The task is to find the biaxial strain in the (0001) plane at which Al3In2As5 (R3m) has a mean nearest-neighbour distance of 2.4927 Å, within 0.0010 Å. The calculations use LDA in VASP. Results can be obtained at 0, +1, +2 and +3 % only.

The first run is at +3 % and gives 2.5017 Å. So far the value is too high. It is known that stretching a crystal usually moves its atoms apart. This points to +1 % as the next setting. The result is 2.4892 Å. A linear estimate from the last two runs puts the target at about +1.6 %. The closest setting on offer is +2 %. It gives 2.4954 Å. The search ends without a match. Between the neighbouring settings +1 % and +2 %, the results bracket 2.4927 Å. Neither is close enough. The best is +2 %, with 2.4954 Å. A straight line puts the target at about +1.6 %.